Which of 11 crystals of space group Pmm2 has a density of states near the Fermi level of 0.48 states/eV per atom, within 0.01 states/eV per atom? The density of states near the Fermi level is calculated for one candidate at a time, with PBE in SIESTA. Geometry relaxation was done separately, using r2SCAN. The mean atomic mass is already known for every candidate:

| candidate | mean atomic mass (u) |
|---|---|
| TiWSiC | 68 |
| TaVCN | 64 |
| WMoSiC | 80 |
| TaWSiC | 101 |
| ZrTaNb2N4 | 64 |
| ZrTaV2Si4 | 61 |
| ZrHfV2Si4 | 60 |
| Au3Pd3Sn2 | 143 |
| ZrV2MoSi4 | 50 |
| NbWSiC | 79 |
| ZrNbV2Si4 | 50 |

For crystals of space group Pmm2, earlier results link mean atomic mass and density of states near the Fermi level. A higher mean atomic mass mostly means a lower density of states near the Fermi level. The next candidate is chosen on that basis.

First: TiWSiC. Result: 0.75 states/eV per atom.

The value is too high, so the search moves to a higher mean atomic mass. TaWSiC has 101 u, and its result is 0.42 states/eV per atom.

Too low. So the next pick has a lower mean atomic mass. WMoSiC, with 80 u, gives 0.47 states/eV per atom.

This crystal fits. The search is complete after three runs.